## Which shear strain between [0001] and [11-20] gives AuSn (NiAs type) the Fermi velocity we want

So for AuSn (NiAs type), we're looking for the shear strain between [0001] and [11-20] where the Fermi velocity comes out at 11.24 ×10⁵ m/s, within 0.03 ×10⁵ m/s. The runs are WC, done in FLEUR. The structures weren't relaxed with the same method. That was done beforehand with PBEsol. Runs are possible at 0, +1.5, +3 and +4.5 %. That's the full list.

The first run is at 0 %, and it gives 11.40 ×10⁵ m/s.

The first run used the extreme setting. Its value came out too high. That leaves one direction. We try +3 % and get 11.29 ×10⁵ m/s.

Put a straight line through those two points. The target sits at roughly +4.4 %. We run +4.5 %, the nearest setting, and get 11.16 ×10⁵ m/s.

We cannot meet the target of 11.24 ×10⁵ m/s with any setting. The two neighbours +3 % and +4.5 % bracket it. Each one misses. The closer one is +3 %, at 11.29 ×10⁵ m/s. Straight-line interpolation gives about +3.6 %.